At which thickness of a film with (111) faces does the ionisation energy of Ag2O (Pn-3m) come to 5.398 eV? The answer is found by calculations with PBEsol in the unnamed plane-wave code. A deviation of up to 0.020 eV is accepted. Runs are possible only at the following settings: 5.4, 8.1, 10.9 and 13.6 Å.

At 10.9 Å, the first run gives 5.026 eV. This value is too low. A single run does not show which direction raises it. A second run is therefore made at 5.4 Å. It gives 5.391 eV. This meets the tolerance. The workflow ends the search.